This record asks which of 11 crystals of three elements has a maximum zone-centre phonon frequency without LO shift of 722.4 cm⁻¹, to within 30.0 cm⁻¹. The maximum zone-centre phonon frequency without LO shift is calculated for one candidate at a time with PET-OMat-S in UPET.

Earlier calculations give the following values of mean nearest-neighbour distance for the candidates:

| candidate | mean nearest-neighbour distance (Å) |
|---|---|
| Cd2AsCl (R-3m) | 2.8435 |
| KLaAl8 (C2/m) | 2.7893 |
| InCu4Bi (F-43m) | 2.7384 |
| OsBC (P6_3mc) | 1.8281 |
| Ni3Sn2Bi2 (Cm) | 2.6541 |
| VMoN2 (R-3m) | 2.0974 |
| Na3I2Br (P-6m2) | 3.1734 |
| Be3BiN (Pmmm) | 1.9655 |
| MgSnS2 (Pmmm) | 2.6914 |
| TiV2W (Heusler) | 2.6828 |
| InCuO2 (P6_3/mmc) | 1.9354 |

For crystals of three elements, earlier results link a larger mean nearest-neighbour distance to a lower maximum zone-centre phonon frequency without LO shift in most cases, so candidates were chosen with this in mind.

The first candidate is OsBC, with a maximum zone-centre phonon frequency without LO shift of 841.8 cm⁻¹. The value is above the target, so VMoN2 is chosen for its larger mean nearest-neighbour distance of 2.0974 Å. Its result is 576.2 cm⁻¹. Taking the last two results as points on a straight line places the target at a mean nearest-neighbour distance near 1.9492 Å. With 1.9354 Å, InCuO2 is the nearest remaining candidate. It gives 679.1 cm⁻¹. The search was closed at this point. Its rule, together with the values found so far, narrows the mean nearest-neighbour distance of the crystal sought to between 1.8281 Å and 1.9354 Å. None of the candidates still untried lies within that range, and the closest result remains InCuO2's, at 679.1 cm⁻¹.